Question for this entry: at which share of S replaced by Te does the lattice parameter b of AgCSN (R3m) come to 4.6767 Å (within 0.0300 Å)? I answer it with PET-MAD-S 1.6 runs in UPET 0.3.1. For this, I am restricted to runs at 0, 33.3, 66.7 and 100 %.

Starting at 0 %, I get 4.3011 Å. My starting point was already at the end of the range, and the result there was too low. That leaves only one direction to go, so the next run was 33.3 %, which gave 4.4682 Å.

The linear estimate from the last two runs is about 75 %. I used 66.7 %, the closest setting, and got 4.6173 Å. Right direction, not far enough. Next is 100 %, further on, which gives 4.7519 Å. Neither 66.7 % nor 100 % gets within tolerance of the target, although 4.6767 Å lies between their results and they are adjacent settings. I note 66.7 % as the closest, with 4.6173 Å. A straight line through both results crosses 4.6767 Å at about 81 %.